The density of NbAlAs2Cl2 (P2/m) should come to 5.4 g/cm³ (tolerance 0.1 g/cm³). The pressure is varied, and each setting is calculated with PBE+D3(BJ) in VASP. We can set up runs at 0, 2, 4 and 8 GPa and at no other setting.

At 0 GPa the result is 4.7 g/cm³.

Pressure raises the density. With the value too low, that points to 2 GPa as the next setting. Result: 4.9 g/cm³.

On a linear estimate the target lies at about 7.0 GPa. The closest setting that can be run is 8 GPa: 5.4 g/cm³.

That is within the tolerance of the target, so the search stops here.